### Finding the pressure that gives BeSnTeC (I2_12_12_1) a chosen density

The density of BeSnTeC (I2_12_12_1) is to be brought to 5.94 g/cm³, within 0.02 g/cm³, by choosing the pressure. PBEsol calculations in VASP are used. Calculations are available only at 0, 1.5, 3 and 4.5 GPa.

A first calculation at 0 GPa yields 5.83 g/cm³. So far the value was too low. The search moved to 3 GPa because pressure raises the density. This run gave 6.04 g/cm³. By a linear estimate, the target lies at about 1.6 GPa. The run is made at 1.5 GPa, the nearest possible setting. It yields 5.94 g/cm³. This is within the tolerance, and the search ended.